# Tuning the density of CsGaRe2O6 (P4/mmm) through the biaxial strain in the (001) plane

Which biaxial strain in the (001) plane puts the density of CsGaRe2O6 (P4/mmm) at 8.51 g/cm³, allowing 0.02 g/cm³ either way? Runs with PBEsol in VASP 6.6.1 provide the answer. Runs were possible at a fixed set of values, namely -3, -2, -1 and 0 %.

We start at -3 %. The result is 8.78 g/cm³. A known effect guides the next step: stretching a crystal usually lowers its density. The value so far is too high. So the search moves to -2 %. That run gives 8.64 g/cm³.

A linear estimate from the last two runs puts the target near -1.1 %. We run at -1 %, the nearest setting. The result is 8.50 g/cm³. This meets the target closely enough, and the search ends.